The aim here is to find the biaxial strain in its plane at which the mean nearest-neighbour distance of PtSeS (single layer) reaches 2.4128 Å within 0.0010 Å, using PBEsol calculations in VASP. Runs are available at -2, -1, 0, +1 and +2 % and at no other settings, which means the setting in question can only be one of these.

Starting at 0 %, the calculation gives 2.4263 Å. It is known that stretching a crystal usually moves its atoms apart. With the current value too high, this pointed the search toward -1 %, and the run there gave 2.4191 Å.

A straight line through the last two runs reaches the target at about -1.9 %, so the nearest available setting, -2 %, is taken next and gives 2.4124 Å. The result is within the tolerance of the target, which concludes the search.